The aim was to find, among 11 crystals that contain ruthenium, a crystal with an elastic constant C44 of 50 GPa within 5 GPa. Calculations used MACE-MPA-0 in MACE 0.3.16, one candidate after another. The candidates and their formation energy, taken from earlier calculations, are given below.

```
candidate   structure  formation energy (eV/atom)
GaRu2        P6_3/mmc                        0.03
Pt3RuSi3Ge         R3                       -0.42
AlRhRu           P3m1                       -0.33
CaRuSO2        P4/mmm                       -1.33
TaAlAgRu        F-43m                       -0.10
Ni7Ru           Fm-3m                        0.08
Co2PtRuSi8     P4/mmm                       -0.42
ZrNbRu2        P4/mmm                       -0.40
Ir3RuSi3Ge         R3                       -0.50
CoNiRu           I4mm                        0.14
Co8RhRu          P3m1                        0.07
```

Earlier results for crystals that contain ruthenium show that those with a higher formation energy mostly have a higher elastic constant C44. We used this to guide the choice. We began with CoNiRu, which gives 149 GPa. The result exceeds the target. CaRuSO2, with its lower formation energy of -1.33 eV/atom, gives 12 GPa. To raise the result, we chose Ir3RuSi3Ge, whose formation energy is higher (-0.50 eV/atom). This gives 92 GPa. The search ended without a match. From the results so far and the search rule, the wanted crystal should have a formation energy between -1.33 eV/atom and -0.50 eV/atom. None of the untried candidates lies in this range. The closest result was that of CaRuSO2, with 12 GPa.